**Finding the biaxial strain in the (10-10) plane that gives MgO (wurtzite) a target minimum direct gap**

The goal is a minimum direct gap of 5.583 eV, within 0.007 eV, for MgO (wurtzite), and the setting we vary is the biaxial strain in the (10-10) plane. All runs use G0W0@PBE in ABINIT 10.8.3. Before these calculations, all structures were relaxed with PBE. Only the settings -2, -1, 0, +1 and +2 % are available for runs, so the search is limited to these.

A first run at 0 % comes out at 5.557 eV.

Since the value is too low and one point alone gives no direction, we try +2 % next, which yields 5.458 eV.

Since the last step took us further from the target, the next run is at -2 %, on the opposite side, and gives 5.601 eV.

The target now lies between the results at -2 % and 0 %, so the next run is at -1 %, between the two. It gives 5.581 eV.

This meets the tolerance, and the search is finished.

Interpolated between the runs, the setting for exactly 5.583 eV comes out at about -1.10 %.